# Screening of crystals that contain arsenic for a target value of effective electron mass

For 9 crystals that contain arsenic, the task is to find one whose effective electron mass equals 0.050 mₑ within 0.010 mₑ, by calculating the effective electron mass of single candidates in VASP 6.6.1 with LDA.

The minimum direct gap of each candidate is known from earlier calculations and is listed below.

\begin{tabular}{lr}
\hline
candidate & minimum direct gap (eV) \\
\hline
Al2InAsP2 (P3m1) & 1.6 \\
Al2InSb2As (I-4m2) & 0.4 \\
PdAs2 (C2/c) & 0.5 \\
AlGa6InAs8 (I-42m) & 0.5 \\
Ga5As4P (I-4) & 0.8 \\
Ga2AsP (Pm) & 1.1 \\
LiAsI4 (C2/m) & 1.4 \\
Al3AsP2 (P3m1) & 2.4 \\
Al4AsP3 (Pmm2) & 1.3 \\
\hline
\end{tabular}

In earlier results for crystals that contain arsenic, the minimum direct gap and the effective electron mass mostly rise together: a larger minimum direct gap goes with a larger effective electron mass. This trend is used in selecting the next candidate.

Starting with LiAsI4, a value of 0.329 mₑ was obtained. Since the value was above the target, Al2InSb2As was tried next, with a smaller minimum direct gap of 0.4 eV. The result was 0.049 mₑ. This crystal reproduces 0.050 mₑ within the tolerance and is therefore the one that was looked for.